## Target volume per atom for TiAl (P4/mmm): a search over the pressure

To find the pressure for which the volume per atom of TiAl (P4/mmm) is 14.97 Å³ (within 0.04 Å³), I ran a series of PBEsol calculations in GPAW. Only 0, 2, 4, 6 and 8 GPa can be used as settings.

A first run at 0 GPa results in 15.79 Å³.

At this point the result was too high. It is known that pressure lowers the volume per atom, so the next run used 4 GPa and gave 15.31 Å³.

Drawing a straight line through the two most recent results puts the target at roughly 6.8 GPa. The nearest setting I can use is 6 GPa. It gives 15.10 Å³.

A straight line through the last two runs reaches the target at about 7.2 GPa. The nearest available setting is 8 GPa, which gives 14.89 Å³.

The neighbouring settings 6 GPa and 8 GPa give results on either side of the target of 14.97 Å³, and no setting between them is available. Neither result lies within the tolerance. The closest is 8 GPa, with 14.89 Å³, and a straight line through both results meets the target near 7.2 GPa.